Screening crystals of space group P2_13 by volume per atom

Among 16 crystals of space group P2_13, we search for one whose volume per atom is 25.4 Å³ within 0.5 Å³. The candidates are calculated one by one with PBEsol, using VASP 6.6.1.

For every candidate we already know the mean atomic mass, as listed below.

| candidate | mean atomic mass (u) |
|---|---|
| AlNi | 42.8 |
| MgPt | 109.7 |
| ZrSb | 106.5 |
| HfSO | 75.5 |
| ZrSO | 46.4 |
| PdTeSe | 104.3 |
| BaPtBi | 180.5 |
| OsSi | 109.2 |
| TcSi | 62.5 |
| NaClO3 | 21.3 |
| TiSO | 32.0 |
| BaPtAs | 135.8 |
| PdSeS | 72.5 |
| GaFe | 62.8 |
| ZnPt | 130.2 |
| CoSbS | 70.9 |

To choose among the candidates, we relied on a trend seen in earlier results for crystals of space group P2_13: a higher mean atomic mass mostly comes with a larger volume per atom.

First we calculate ZnPt and obtain 14.4 Å³. The result is below the target. We therefore pick BaPtBi, whose mean atomic mass is higher at 180.5 u, and obtain 31.6 Å³. Too high, so we move to a lower mean atomic mass. The candidate BaPtAs has 135.8 u and gives 25.3 Å³. That matches the target of 25.4 Å³, and the search stops after three runs.